At which share of Se replaced by Te does the lattice parameter a of ZnBe3Se3S (R3m) come to 7.6049 Å, within 0.0300 Å? Calculations with PBE in the unnamed code answer this. Runs are available only at the following settings: 0, 33.3, 66.7 and 100 %.

At 66.7 %, the starting point, the result is 7.7535 Å. That is too high. One run does not show which way to go, so a second run follows at 100 %. It gives 7.9149 Å. A linear estimate based on the last two runs suggests 36 %. Since 33.3 % is the nearest setting available, that is where the next run goes. It gives 7.5862 Å. This is close enough to 7.6049 Å, so no further runs are needed.